This section searches 12 crystals of three elements for one with a maximum zone-centre phonon frequency without LO shift of 307.2 cm⁻¹ to within 20.0 cm⁻¹, calculating the maximum zone-centre phonon frequency without LO shift of each candidate in turn with r2SCAN in the unnamed plane-wave code. The mean atomic mass of each candidate is already known:

| candidate | structure | mean atomic mass (u) |
|---|---|---|
| CaCu2P2 | I4/mmm | 45.82 |
| SrCu2N2 | P2/m | 48.55 |
| Sc3InN4 | P4/mmm | 38.21 |
| AlAgTe2 | I-42d | 97.51 |
| CdCN2 | R-3m | 38.11 |
| ScGa5N6 | R3 | 39.80 |
| RbNiCl3 | P6_3/mmc | 50.10 |
| GaBP2 | R3m | 35.62 |
| Gd2Ti2O7 | Fd-3m | 47.48 |
| InAuSb2 | P-4m2 | 138.83 |
| GaNi4Ge3 | Im-3m | 65.30 |
| TaWC | P3m1 | 125.60 |

In earlier results for crystals of three elements, mean atomic mass and maximum zone-centre phonon frequency without LO shift mostly move in opposite directions, with a higher mean atomic mass corresponding to a lower maximum zone-centre phonon frequency without LO shift. Candidates are chosen accordingly.

The first candidate is ScGa5N6. Its maximum zone-centre phonon frequency without LO shift comes out as 693.5 cm⁻¹. Above target, so the next choice is GaNi4Ge3, with a higher mean atomic mass of 65.30 u. It yields 220.4 cm⁻¹. Linear estimate from the last two points: target at a mean atomic mass of about 60.62 u. Closest remaining candidate: RbNiCl3, at 50.10 u. Result: 288.4 cm⁻¹. This is within the tolerance of the target, so this crystal is the one sought.